Picking a crystal from crystals of space group F-43m that contain selenium by its density

Using PBE in VASP, we calculate the density of 9 crystals of space group F-43m that contain selenium one by one until a value of 5.892 g/cm³, within 0.100 g/cm³, turns up.

The mean atomic mass of each candidate is already known and listed below:

| candidate | mean atomic mass (u) |
|---|---|
| MgSe5 | 70 |
| Cd2Se | 101 |
| Pb2Se | 164 |
| Be2Se | 32 |
| Be3Se4 | 49 |
| Mg2Se | 43 |
| Sb2Se3 | 96 |
| Ca2Se | 53 |
| PtSeS4 | 67 |

Earlier results for crystals of space group F-43m that contain selenium point to a trend. A higher mean atomic mass mostly comes with a higher density, so we pick candidates accordingly.

Candidate one: Pb2Se. Result: 8.075 g/cm³. That result is too high, so a crystal with a lower mean atomic mass comes next: Cd2Se, whose mean atomic mass is 101 u. It gives 6.274 g/cm³. The linear estimate from the last two results points to a mean atomic mass near 88 u. The nearest remaining crystal is Sb2Se3 (96 u), which gives 3.558 g/cm³. The search comes up empty this time. Every result so far, together with the rule we followed, points to a mean atomic mass between 96 u and 101 u for the wanted crystal. Yet no untried candidate has a value in that window. Cd2Se came closest, with 6.274 g/cm³.